The aim of this part of the work was to locate the biaxial strain in the (110) plane for which the density of Mn2Al (I4/mmm) equals 6.873 g/cm³ within a tolerance of 0.009 g/cm³. The calculations were carried out with PBEsol in CP2K. Since runs are possible only at -1, -0.5, 0, +0.5 and +1 %, the answer is restricted to these values.

An initial calculation at 0 % yields 6.774 g/cm³. It is known that stretching a crystal usually lowers its density. As the current result was too low, this pointed to -0.5 % as the next setting, and the run there gave 6.821 g/cm³. The straight line defined by the last two results crosses the target at approximately -1.05 %, so the next run was made at -1 %, the nearest available setting. It yields 6.868 g/cm³. This is close enough to the target of 6.873 g/cm³ to fall within the tolerance, which ended the search.

All calculations referred to in the preceding paragraphs are gathered in the table below, listed chronologically.

```
strain (%)  density (g/cm³)
0                     6.774
-0.5                  6.821
-1                    6.868
```